Finding the strain along [1-100] under uniaxial stress at which Ga3InSe2S2 (P3m1) reaches a set volume per atom

Target: a volume per atom of 24.750 Å³, within 0.040 Å³, for Ga3InSe2S2 (P3m1). Setting varied: strain along [1-100] under uniaxial stress. Method: r2SCAN+D4 in the unnamed code. No setting other than -3, -1.5, 0, +1.5 and +3 % can be run.

The first run, at 0 %, gives 24.383 Å³. So far the result is too low. Because stretching a crystal usually gives it more volume, the search moves to +3 %. The result there is 24.765 Å³.

That result meets the target of 24.750 Å³ within the tolerance. The search stops after two runs. Exactly 24.750 Å³ would follow at about +2.88 %, by interpolation between the runs.